# Searching among crystals that contain iron for a particular density of states near the Fermi level

Among 13 crystals that contain iron, I looked for a density of states near the Fermi level of 0.263 states/eV per atom to within 0.030 states/eV per atom, calculating one candidate at a time with AM05 in Quantum ESPRESSO. The geometries were relaxed beforehand, using r2SCAN.

Here is the mean atomic mass of each candidate, known in advance:

| candidate | structure | mean atomic mass (u) |
|---|---|---|
| Fe3Co2Ni | P-3m1 | 57.35 |
| FeCoPdPt | Pmmm | 104.07 |
| Sr2ZrFeO6 | Fm-3m | 41.83 |
| FeNi2Pd | R3m | 69.91 |
| Fe3Co2Pt | P-3m1 | 80.08 |
| MnFeBi | P-62m | 106.59 |
| Sr2FeSnO6 | Fm-3m | 44.58 |
| MnFeP | P-62m | 47.25 |
| AlInFe4B4 | Cmmm | 40.84 |
| MnFeAs | P-62m | 61.90 |
| MnFeSb | P-62m | 77.51 |
| Sr2HfFeO6 | Fm-3m | 50.56 |
| SrFe2As2 | I4/mmm | 69.83 |

Earlier results for crystals that contain iron show that those with a higher mean atomic mass mostly have a higher density of states near the Fermi level, and I used this to guide my choice. I began with MnFeSb and got 0.661 states/eV per atom. The value is too high, so the next candidate has a lower mean atomic mass: Sr2HfFeO6, at 50.56 u, giving 0.375 states/eV per atom. That is too high, so next comes a crystal with a lower mean atomic mass: Sr2FeSnO6, with 44.58 u. It gives 0.256 states/eV per atom. This crystal fits the target of 0.263 states/eV per atom, and I stopped there after three runs.